**Tuning the mean nearest-neighbour distance of YB2 (P6/mmm) by share of Y replaced by Mg**

Exercise: at which share of Y replaced by Mg does the mean nearest-neighbour distance of YB2 (P6/mmm) reach 2.160 Å, within 0.007 Å? Calculations with PBEsol in VASP answer this. The available settings are limited to 0, 33.3, 66.7 and 100 %.

We begin at 100 % and obtain 2.008 Å. An end setting was used first and its value is too low. Only one side is left to search, and 33.3 % comes next, with 2.075 Å. The last step pointed the right way but stopped short. At 0 %, further on, the result is 2.156 Å. This lies within the tolerance, so the search ends after three runs.